We look for the pressure that brings the density of Sn (diamond) to 5.893 g/cm³, allowing a deviation of 0.030 g/cm³. Each run uses MACE-MPA-0 in MACE 0.3.16. Calculations can only be carried out at the following settings: 0, 1.5, 3 and 6 GPa.

The first run, at 0 GPa, gives 5.507 g/cm³.

The value so far is too low. Since pressure raises the density, the next setting to try is 3 GPa, which gives 5.890 g/cm³. This meets the target of 5.893 g/cm³ within the tolerance, and the search ends.